At what share of Ti replaced by Si does TiO2 (P4_2/mnm) reach a lattice parameter a of 4.18 Å, to within 0.02 Å? Calculations with PBEsol in VASP can settle this. The choice is limited to 0, 25, 50, 75 and 100 %, so any answer has to be one of those.

I started at 25 %, which gives 4.49 Å.

Too high, but a single run doesn't show the trend. A second run at 75 % gives 4.30 Å.

Right direction, not far enough yet. The run at 100 % gives 4.19 Å.

The result is within the tolerance around the target, which ends the search after three runs.